Goal: among 9 crystals that contain thallium, find one with a band gap of 1.4 eV, within 0.1 eV. Band gap is calculated one candidate at a time with LDA in CP2K 2026.2. All structures were relaxed with r2SCAN before these calculations. Known mean atomic mass for each candidate:

```
candidate         structure  mean atomic mass (u)
TlBO3                  R-3c                    53
Tl6Br5Cl               C2/m                   138
MnTlF3     cubic perovskite                    63
La3ZnTl2              P-3m1                   148
InTlTeSe               Ima2                   131
La2Tl              P6_3/mmc                   161
LaTl              CsCl type                   172
GaTlTe2              I4/mcm                   132
La3Zn2Tl              P-3m1                   125
```

Among crystals that contain thallium, earlier results link a higher mean atomic mass to a smaller band gap in most cases. The search uses this to pick the next candidate.

First candidate: La3ZnTl2. Band gap: 0.0 eV. Result too low. Next candidate MnTlF3, mean atomic mass 63 u, lower than before. Result 1.8 eV. Result too high. Next candidate La3Zn2Tl, mean atomic mass 125 u, higher than before. Result 0.0 eV. After three runs, the search stops here. The trend in the results and the search rule place the wanted mean atomic mass between 63 u and 125 u, and no untried crystal has a value there. The nearest was MnTlF3's, at 1.8 eV.